# Determination of the biaxial strain in the (001) plane required for a target density in NaLaZr2O6 (Imm2)

The density of NaLaZr2O6 (Imm2) was calculated with the unnamed plane-wave code at the PBEsol level for several values of the biaxial strain in the (001) plane, until a value of 5.33 g/cm³ was reached within 0.01 g/cm³. The search is limited to the values 0, +1.2, +2.4 and +3.6 %, at which calculations can be performed.

At 0 %, a value of 5.48 g/cm³ was obtained. The value obtained so far was too high. Since stretching a crystal usually lowers its density, the search moved to +2.4 %, which gave 5.32 g/cm³. The condition is fulfilled at +2.4 %, where 5.32 g/cm³ was found. In total, two runs were required.